At which biaxial strain in the (001) plane does the density of KNbO3 (P4mm) reach 4.757 g/cm³, within 0.007 g/cm³? Calculations with LDA in VASP answer this. The available settings are 0, +0.75, +1.5 and +2.25 %, and no others.

First run: +2.25 %. Result: 4.659 g/cm³. The value so far is too low. We know that stretching a crystal usually lowers its density. So the next setting is +1.5 %. It gives 4.713 g/cm³. Draw a straight line through the last two results. It meets the target near +0.89 %. So the next run is at +0.75 %, which gives 4.761 g/cm³. This is within the tolerance of the target value. We stop here after three runs.

The runs are collected in the following table, in the order they were made.

\begin{tabular}{lr}
\hline
strain (\%) & density (g/cm³) \\
\hline
2.25 & 4.659 \\
1.5 & 4.713 \\
0.75 & 4.761 \\
\hline
\end{tabular}